The target is a band gap of 2.37 eV for SrCaTi2O6 (I-42m), within 0.01 eV. The corresponding biaxial strain in the (001) plane is located by a sequence of PBEsol calculations in Quantum ESPRESSO. Runs can be performed at -4.5, -3, -1.5 and 0 % and at no other settings.

A first calculation at 0 % gives 2.23 eV. The search began at an extreme of the available settings. The value obtained there was too low, which leaves only settings on one side. Of these, -1.5 % is taken next and gives 2.31 eV. Linear estimation from the last two results places the target near -2.6 %. The closest setting available is -3 %, where the value is 2.37 eV. With this result inside the tolerance, the search ends.